### Finding the pressure that gives AlGa3 (I4/mmm) the wanted volume per atom

At what pressure does the volume per atom of AlGa3 (I4/mmm) come to 16.40 Å³, to within 0.20 Å³? I looked for it with PBE, run in GPAW. The settings available to me are 0, 4, 8 and 16 GPa, and nothing in between.

I started at 0 GPa. That gives 18.29 Å³. Right now the value is too high. Since pressure lowers the volume per atom, I moved to 4 GPa. The value there is 17.20 Å³. The linear estimate from the last two runs is about 6.9 GPa. I used 8 GPa, the closest setting, and got 16.40 Å³. That is within the tolerance, so the search stops here.